Which of 13 lanthanum-doped crystals has a change in volume per atom of 5.40 %, within 0.30 %? The change in volume per atom is calculated with PET-MAD-S 1.6 in UPET, one candidate at a time. The table below lists the distance to the site's neighbours of every candidate, taken from earlier calculations.

```
candidate  crystal structure                                                                defect  mean distance to neighbours (Å)
SrB6                   Pm-3m                                            La-doped, cell of 56 atoms                           3.0813
SrGa2                 P6/mmm                                            La-doped, cell of 24 atoms                           3.3808
CaLi2            cubic Laves                                            La-doped, cell of 24 atoms                           3.6613
MgZnO2                    Cm                                            La-doped, cell of 24 atoms                           2.2680
BaTiO3                   R3m  La-doped, −1.6% biaxial strain in the (0001) plane, cell of 35 atoms                           2.7513
MoP                  WC type                                            La-doped, cell of 36 atoms                           2.6580
CaMg2               P6_3/mmc                                            La-doped, cell of 36 atoms                           3.6740
Sr2TiNbO6               I4/m                                            La-doped, cell of 30 atoms                           2.7873
BaSi2              CdI2 type                                            La-doped, cell of 27 atoms                           3.2334
SrPt2Si               P6_222                                            La-doped, cell of 36 atoms                           3.5173
BaSrIn2O5                 Cc                                            La-doped, cell of 36 atoms                           2.6462
BaZn2                   Imma                                            La-doped, cell of 24 atoms                           3.6525
WN                   WC type                                            La-doped, cell of 36 atoms                           2.4389
```

To pick the next candidate, we use a trend seen in earlier results for lanthanum-doped crystals: a larger distance to the site's neighbours mostly comes with a smaller change in volume per atom. The first candidate is La-doped BaZn2, with a change in volume per atom of -10.23 %. With the value below the target, La-doped WN is chosen for its smaller distance to the site's neighbours of 2.4389 Å. It yields 5.55 %. Since the result lies within the tolerance, the search is over and this crystal is the one sought.